# Target volume per atom for Hf2NbIrO8 (Cmm2): search over strain along [100] under uniaxial stress

At which strain along [100] under uniaxial stress does the volume per atom of Hf2NbIrO8 (Cmm2) come to 12.14 Å³, within 0.02 Å³? Calculations with PET-OMat-S in UPET are used to answer this. Runs can be performed at -2.4, -1.2, 0, +1.2 and +2.4 %, and at no other setting.

The search starts at 0 %, with a result of 12.24 Å³. It is known that stretching a crystal usually gives it more volume. As the value was too high, the search moved to −2.4 %, and the result was 12.05 Å³.

A linear estimate based on the last two runs points to about −1.3 %, and the nearest available setting, −1.2 %, yields 12.14 Å³. This lies within the tolerance of the target value, and the search ends here.